At which biaxial strain in the (010) plane does the band gap of Na2Cu4S3 (C2/m) reach 0.80 eV, within 0.02 eV? We answer this with HSE06 calculations in the unnamed plane-wave code. The geometries used here come from a prior r2SCAN relaxation. The available settings are -2.4, -1.2, 0, +1.2 and +2.4 %. No other settings can be run.

A first calculation at -2.4 % yields 1.02 eV. The starting setting was at the edge of the range, and its value is too high. So the search can only move one way. Next is 0 %, with a result of 0.81 eV. The result meets the target of 0.80 eV within the tolerance. The search ends after two runs.